Finding a crystal with a given Debye temperature among crystals that contain zinc

The question is which of 11 crystals that contain zinc has a Debye temperature of 562.2 K within 10.0 K. To answer it, we calculate the Debye temperature with PBEsol in the unnamed plane-wave code, taking the candidates one by one.

The following table summarises the volume per atom for all candidates, as obtained in earlier calculations.

| candidate | volume per atom (Å³) |
|---|---|
| Zn2AlAgS3O (Cm) | 17.7 |
| ZnNiPd2 (P4/mmm) | 13.1 |
| Mg2Zn2HgSe5 (I-4m2) | 25.1 |
| NaScZn4N4 (P2/m) | 11.2 |
| Zn3Te2Se (I-4m2) | 26.0 |
| ZnGeN2 (R3m) | 11.5 |
| Zn2SiGeSb4 (I-4) | 27.6 |
| Sc3ZnGaCdO8 (R3m) | 12.0 |
| ZnAlNO (Pca2_1) | 11.0 |
| Zn2Cd2SeS3 (R3m) | 22.7 |
| MgZnCd2O4 (Amm2) | 13.8 |

Within crystals that contain zinc, earlier results show that a lower Debye temperature is mostly found together with a larger volume per atom, and we let this guide the choice.

The search opens with Zn2SiGeSb4, whose calculated Debye temperature is 260.3 K. To raise the result, a candidate with a smaller volume per atom is selected: MgZnCd2O4 (13.8 Å³), giving 304.0 K. Since the value is too low, the search turns to a smaller volume per atom, choosing ZnAlNO (11.0 Å³). It gives 605.9 K. A straight line through the last two results puts the target at a volume per atom of about 11.4 Å³. Of the crystals left, ZnGeN2 comes nearest, with 11.5 Å³, and it gives 535.6 K. As the last result is too low, we pick NaScZn4N4, whose volume per atom of 11.2 Å³ is smaller, and find 557.8 K. With this result inside the tolerance, we have found the crystal we were looking for.